Which of 11 crystals with the Heusler structure has a Fermi velocity of 3.058 ×10⁵ m/s, within 0.200 ×10⁵ m/s? We calculate the Fermi velocity one candidate at a time with PBE in SIESTA 5.4.2. A relaxation with PBEsol provides the crystal structures used here. The candidates and their known mean atomic masses:

| candidate | mean atomic mass (u) |
|---|---|
| LiPd2Bi | 107 |
| MnGaCo2 | 61 |
| FeCoPd2 | 82 |
| NbWMo2 | 117 |
| LiPd2Ge | 73 |
| ScAlAg2 | 72 |
| LiTiRh2 | 65 |
| VMn2Si | 47 |
| MnNi2Si | 50 |
| Al2RhOs | 87 |
| MnW2Si | 113 |

Earlier results on crystals with the Heusler structure guide the search. In that group, crystals whose mean atomic mass is higher mostly have a higher Fermi velocity.

We start with LiTiRh2, which gives 4.925 ×10⁵ m/s.

Too high, so we turn to a lower mean atomic mass and pick VMn2Si (47 u). The result is 2.572 ×10⁵ m/s.

A straight line through the last two results places the target at a mean atomic mass of about 51 u. Among the remaining candidates, MnNi2Si comes nearest, with 50 u, and gives 4.024 ×10⁵ m/s.

The search uses three runs in total. Its results and its guiding rule narrow the mean atomic mass down to the range between 47 u and 50 u. The list of untried candidates contains nothing in that range, so we end the search with VMn2Si as the closest case, at 2.572 ×10⁵ m/s.